# A screen of crystals that contain rhodium by density

The question here is which of 16 crystals that contain rhodium reaches a density of 5.13 g/cm³, within 0.30 g/cm³. Candidates are calculated one after the other with r2SCAN, using VASP 6.6.1.

The table below lists the mean atomic mass of each candidate, which was known before the search began.

```
candidate,mean atomic mass (u)
ZnRh (CsCl type),84.14
RhRu (C2/m),101.99
TaRhO4 (I4_1md),57.98
Al3Rh (P-6m2),45.96
Ti2Al2RhRu3 (P4/mmm),69.48
InRh (CsCl type),108.86
Rh7W (Fm-3m),113.03
BaRh2B2 (I4/mmm),72.95
Cu7Rh (P-6m2),68.47
CdRh2O4 (spinel),54.60
RhRu7 (P-6m2),101.30
Ti3Rh5 (Pbam),82.27
Co6NiRh (Pmm2),64.40
NbRh6Mo (P-6m2),100.79
Ti4Al7Rh (Pmmm),40.27
CuRhO2 (R-3m),49.61
```

The choice of candidates is guided by earlier results for crystals that contain rhodium. In these, a higher mean atomic mass has mostly come with a higher density. The search starts with RhRu, whose density turns out to be 12.40 g/cm³. That is above the target. The next candidate therefore has a lower mean atomic mass: Al3Rh, at 45.96 u, which gives 5.07 g/cm³. It matches the target of 5.13 g/cm³, so the search ends here.